# Tuning the band gap of MgGeN2 (Pna2_1) through the biaxial strain in the (001) plane

The biaxial strain in the (001) plane is varied until the band gap of MgGeN2 (Pna2_1) lies within 0.03 eV of 3.95 eV. The band gap is obtained with HSE06@PBE in GPAW. The crystal structures had been relaxed beforehand with a different method, PBE. Only the settings -2.25, -1.5, -0.75 and 0 % are available for calculation.

Starting at −1.5 %, the result is 4.06 eV. The value lies too high. To find which way to go, the next run is at 0 %, and it gives 3.87 eV. A linear estimate from the last two runs places the target near −0.63 %. The run at −0.75 %, the nearest available setting, gives 4.01 eV. No available setting meets the target of 3.95 eV within the tolerance. The target falls between the results for −0.75 % and 0 %, which are adjacent settings. Of these two, −0.75 % comes closest, with 4.01 eV. Linear interpolation places the target at about −0.43 %.